Using PBE in FLEUR, the minimum direct gap is calculated for one candidate after another, in order to find which of 10 crystals of space group P3m1 reaches 0.63 eV within 0.10 eV. Prior to the calculations, each crystal structure had been relaxed with PBEsol.

The table below lists the mean atomic mass of each candidate, which is already known.

| candidate | mean atomic mass (u) |
|---|---|
| CuAgBr2 | 82.81 |
| MgZnCd2O4 | 47.31 |
| AlIn2AsP2 | 65.58 |
| ZnSiN2 | 30.37 |
| ZnCdTeSe | 96.09 |
| LaYO3 | 55.16 |
| Mg2ZnCdO4 | 36.30 |
| NaSbTeSe | 87.83 |
| Al5GaN6 | 24.06 |
| YGaN2 | 46.66 |

Among crystals of space group P3m1, the minimum direct gap has in earlier results mostly fallen as the mean atomic mass rises, and the search is guided accordingly.

The first crystal calculated is Al5GaN6, with a result of 3.48 eV. To lower the result, the search moves to a higher mean atomic mass: AlIn2AsP2, with 65.58 u, gives 0.70 eV. The result matches the target of 0.63 eV within the tolerance, so this crystal is the one looked for, found after two runs.